For YAgPb (P-62m), the share of Pb replaced by Si is sought at which the mean nearest-neighbour distance equals 2.827 Å within a tolerance of 0.010 Å. The calculations are done with PBE in VASP. A run may be performed at each of the settings 0, 33.3, 66.7 and 100 %, but at no other setting.

At 33.3 %, the first calculation yields 2.880 Å. As the value exceeds the target and one point gives no direction, a second calculation is carried out at 100 %. It yields 2.784 Å. Taking the last two runs and assuming a straight line, the target is expected near 70 %. The nearest possible setting is 66.7 %, and it gives 2.833 Å. This lies within the tolerance of the target value, and no further runs are needed.